**Control of the band gap of SnSeS (P3m1) by number of layers**

PBEsol+D3 calculations with GPAW 26.7.0 locate the number of layers giving SnSeS (P3m1) a band gap of 0.51 eV (tolerance 0.02 eV). The accessible settings are restricted to 1, 2, 3 and 4 layers.

At 3 layers, the result is 0.67 eV. A second point is needed, as the value is too high and its trend unknown. At 1 layer, it is 0.89 eV. The direction was wrong. On the opposite side, at 4 layers, the result is 0.51 eV. After three runs, the result at 4 layers, 0.51 eV, matches the target.